### Locating the biaxial strain in the (001) plane at which CrMoO6 (Amm2) reaches a target density

Calculations with PET-OMAD-S in UPET determine the biaxial strain in the (001) plane at which CrMoO6 (Amm2) has a density of 3.60 g/cm³, to within 0.01 g/cm³. The available settings are limited to 0, +1.2, +2.4 and +3.6 %.

The search begins at 0 %, with a result of 3.68 g/cm³. The last result was too high. Given that stretching a crystal usually lowers its density, +2.4 % is chosen next. It yields 3.60 g/cm³. The result lies within tolerance. Total: two runs.